For CdS (zinc blende), the aim is an electron affinity of 4.44 eV within 0.02 eV, reached by varying the thickness of a film with (110) faces. The runs use PBEsol in GPAW. Calculations are available only at the settings 4.2, 6.2, 8.3 and 10.4 Å.

Starting at 8.3 Å, the calculation returns 4.38 eV.
To learn which way to move from a value below the target, a second calculation is carried out at 10.4 Å. It gives 4.44 eV.
The target of 4.44 eV is thereby met within the tolerance, and the search ends after two runs.